Which of 17 crystals of two elements has a volume per atom of 13.2 Å³, within 0.8 Å³? We calculate the volume per atom one candidate at a time with PBE+D3(BJ) in the unnamed plane-wave code. Each candidate comes with a known mean atomic mass, listed below.

| candidate | mean atomic mass (u) |
|---|---|
| WSi2 (I4/mmm) | 80.0 |
| CuI (zinc blende) | 95.2 |
| TiO2 (Pbcn) | 26.6 |
| H4C5 (P2_1/c) | 7.1 |
| Al2Cu (I4/mcm) | 39.2 |
| Si3N4 (Fd-3m) | 20.0 |
| Al2O3 (P-6m2) | 20.4 |
| CS2 (P4/mmm) | 25.4 |
| C3N (P2/m) | 12.5 |
| MoTe2 (P-6m2) | 117.0 |
| CdTe (zinc blende) | 120.0 |
| Ti3Al (P6_3/mmc) | 42.6 |
| TiAl3 (Cu3Au type) | 32.2 |
| LaB6 (Pm-3m) | 29.1 |
| CdSe (wurtzite) | 95.7 |
| PbF2 (fluorite) | 81.7 |
| LiBr (rock salt) | 43.4 |

For crystals of two elements, earlier results link a higher mean atomic mass mostly to a larger volume per atom. We pick candidates with this in mind. The search begins with Al2Cu and obtains 14.3 Å³. That is too high, so we take a crystal with a lower mean atomic mass: TiAl3, with 32.2 u. It gives 15.1 Å³. Contrary to the rule, TiAl3 lands further from the target, so other factors besides the mean atomic mass matter. We continue. Since the value is too high, we choose CS2, with a lower mean atomic mass of 25.4 u, and obtain 13.0 Å³. This meets the target 13.2 Å³, so this crystal is the one we look for. The search ends after three runs.